Question: which of 14 films with (001) faces that contain oxygen has an electron affinity of 4.6 eV, within 0.1 eV? The electron affinity is calculated with LAK in VASP, one candidate at a time. Before these calculations, each structure was relaxed with PBEsol.

Each candidate's band gap, as found in earlier calculations, is given in the table.

```
candidate         crystal structure                     film  band gap (eV)
LiAlO2(001)                P4_12_12                    7.8 Å            4.3
Ge2SnO6(001)                   C2/c                    5.3 Å            1.8
TiO2(001)                         –   12 Å, O at the surface            1.9
GeSnO4(001)                       –    8 Å, O at the surface            1.6
Ge3Sn3S4O8(001)                   –    8 Å, S at the surface            1.0
TiGe2O6(001)                     C2                   11.6 Å            4.2
Ti5Se2O8(001)                     –  12 Å, Se at the surface            0.8
HfO2(001)                    P2_1/c                    7.8 Å            4.7
ZrO2(001)                  P4_2/mnm                    6.5 Å            4.5
KSbO2(001)                     C2/c                   11.5 Å            2.3
Ge3Sn3Se4O8(001)                  –   8 Å, Se at the surface            0.5
CdSnO3(001)                    C2/m                   21.1 Å            1.4
GeO2(001)                  P4_12_12                    9.0 Å            2.5
ZrHfO4(001)                    P2_1                   10.5 Å            2.5
```

Guide: among films with (001) faces that contain oxygen, earlier results link a larger band gap with a smaller electron affinity in most cases. First candidate: Ge2SnO6(001), with 5.4 eV. The result is above the target. A larger band gap is needed, so GeO2(001) (2.5 eV) comes next and gives 5.9 eV. GeO2(001) does not follow the guide, as its result moved away from the target. So more than band gap matters, and the search continues. Since the value is too high, the next candidate has a larger band gap: LiAlO2(001), with 4.3 eV. Result: 2.3 eV. The result is below the target. A smaller band gap is needed, so TiGe2O6(001) (4.2 eV) comes next and gives 4.6 eV. With this result the target 4.6 eV is met, and this crystal is the answer.